For Ga4AsP3 (Pmm2), I need the share of P replaced by N that brings the lattice parameter b to 7.095 Å, within 0.050 Å. The runs use PBE in VASP. I can only run the calculation at 0, 33.3, 66.7 and 100 %.

The first run, at 66.7 %, gives 7.222 Å.

Above the target. To find the direction, I add a run at 0 %. It gives 7.872 Å.

Further from the target than before. I switch sides and run 100 %, which gives 6.958 Å.

There is no setting to report. The target sits between the results for the adjacent settings 66.7 % and 100 %, and neither is close enough. Of the two, 66.7 % is closer (7.222 Å). On a straight line between them, 7.095 Å corresponds to about 83 %.